Reaching a target density in HgZnTe2 (R3m) by varying the biaxial strain in the (0001) plane

The question addressed by these PBEsol calculations in VASP 6.6.1 is at which biaxial strain in the (0001) plane the density of HgZnTe2 (R3m) equals 6.88 g/cm³, within a tolerance of 0.02 g/cm³. Only the settings 0, +1, +2 and +3 % were available for the runs.

A first calculation at 0 % returns 6.94 g/cm³. At this point the result is too high. It is known that stretching a crystal usually lowers its density. This points the search toward +1 %, where the value is 6.85 g/cm³. Both neighbouring settings, 0 % and +1 %, miss the tolerance, although the target of 6.88 g/cm³ lies between their results. The search therefore reports +1 % as the closest, with 6.85 g/cm³. Interpolating linearly between the two results gives an estimate of about +0.7 %.